## Selection of crystals of space group Cmc2_1 by band gap

Among 15 crystals of space group Cmc2_1, one is sought whose band gap equals 2.752 eV to within 0.200 eV. Candidates are calculated in turn with PBE, using Quantum ESPRESSO 7.5. The mean atomic mass is already known for each candidate and is listed below:

```
candidate  mean atomic mass (u)
GaB2P3                    30.71
Cs2PbO3                   86.84
Al3AsN2                   30.65
SiSn2C3                   50.26
PdPt2Te3                 146.56
SiSb2O5                   43.95
Sc2ZrGeO7                 33.25
La2Ti2O7                  44.14
BaCuF4                    46.14
Al3GaP2N2                 30.08
GeSnSe2                   87.32
LiSi2N3                   17.52
CaMgF4                    23.40
MgTi2O5                   25.00
Ti2N2O                    27.95
```

Earlier results for crystals of space group Cmc2_1 show that those with a higher mean atomic mass mostly have a smaller band gap. This guides the choice of candidates.

1. The search begins with GeSnSe2. Its band gap is calculated to be 0.322 eV.
2. Being too low, this result points to a crystal with a lower mean atomic mass. The choice falls on SiSb2O5 (43.95 u), which yields 2.630 eV.

This crystal therefore meets the requirement, and the search ends.